The task is to identify, among 13 films with (11-20) faces, one with an electron affinity of 3.11 eV within 0.10 eV. Calculations with HSE06 in VASP are carried out for one candidate at a time. Prior to these calculations, the crystal structures had been relaxed with r2SCAN. The candidates and their band gaps, as known from earlier calculations, are summarised below.

```
candidate           crystal structure              film  band gap (eV)
La2ZnNiO6(11-20)                  R-3             8.2 Å          1.637
Sn3TeSeS(11-20)                  P3m1             6.4 Å          0.793
InSb(11-20)                  wurtzite             4.6 Å          1.997
Zr2HfS6(11-20)                  P-3m1             4.7 Å          1.175
ScGaN2(11-20)                    P3m1             5.0 Å          2.550
SiSn(11-20)                  wurtzite   6.3 Å, H-capped          2.621
KBrO3(11-20)                      R3m             8.9 Å          5.794
LaLuO3(11-20)                    P3m1             5.6 Å          3.604
ZnHgSe2(11-20)                   P3m1             8.3 Å          2.073
Ge(11-20)                    P6_3/mmc  10.0 Å, H-capped          1.731
Al4GaSb2As3(11-20)                R3m             6.2 Å          0.780
CdPb4Te4S(11-20)                  R3m             4.4 Å          1.857
Zn2BeSe2S(11-20)                 P3m1             7.6 Å          3.587
```

The choice among the candidates draws on earlier results for films with (11-20) faces, in which those with a larger band gap mostly have a smaller electron affinity.

The search started from SiSn(11-20), for which the calculated electron affinity is 2.83 eV. The last result is too low, so a crystal with a smaller band gap was taken next: ScGaN2(11-20), with a band gap of 2.550 eV. It gave 2.46 eV. For ScGaN2(11-20), the rule of thumb did not hold: the result moved away from the target. Evidently more than the band gap is involved, and the search proceeds. As the value is too low, the search moved to a smaller band gap, taking Ge(11-20) (1.731 eV). The outcome was 3.07 eV. The result matches the target of 3.11 eV, so this is the crystal that was looked for.